The target is a density of 6.29 g/cm³ ± 0.08 g/cm³. Among 14 crystals that contain gallium, candidates are calculated one by one using r2SCAN+D3(BJ) (GPAW 26.7.0).

The following table lists the known mean atomic mass of each candidate.

```
candidate           mean atomic mass (u)
Ga2In2TeSe3 (P3m1)                    92
Ga3SbP2 (I-4m2)                       65
Ga4TeSe3 (Pm)                         80
GaTe (NiAs type)                      99
GaSe (zinc blende)                    74
GaInAs2 (R3m)                         84
Ga3AsP2 (P3m1)                        58
Al2GaP3 (I-4m2)                       36
GaIn3Sb2P2 (Amm2)                     90
GaAgTeSe (R3m)                        96
Ga3CuP2Te2 (P-4m2)                    74
Ga2SeS (Cm)                           63
GaInS2 (P3m1)                         62
Ga2SeS (C2/m)                         63
```

Among crystals that contain gallium, previous calculations indicate that those with a higher mean atomic mass mostly have a higher density, which is used to select the next candidate.

Initial candidate: Ga2SeS (C2/m), with 4.50 g/cm³.

The value falls short of the target. GaTe, whose mean atomic mass is higher at 99 u, is calculated next. It gives 6.62 g/cm³.

A linear estimate in mean atomic mass gives about 93 u. The best match left is Ga2In2TeSe3 (92 u), with 5.38 g/cm³.

Assuming a straight line through the last two results, the target lies at a mean atomic mass of about 97 u. GaAgTeSe (96 u) is closest and yields 6.30 g/cm³.

This crystal is therefore identified as the one sought, and no further candidates are examined.